We look for the pressure at which FeW (Cmmm) has a lattice parameter c of 4.021 Å (to within 0.005 Å), using PBEsol in Quantum ESPRESSO. Runs can be performed at 0, 5, 10 and 15 GPa, but not at any intermediate setting.

Our first run is at 0 GPa and gives 4.088 Å.

Because pressure usually shortens the lattice parameters, a value that is too high points toward 10 GPa. That run gives 4.020 Å.

This matches the target of 4.021 Å within the tolerance, so the search ends.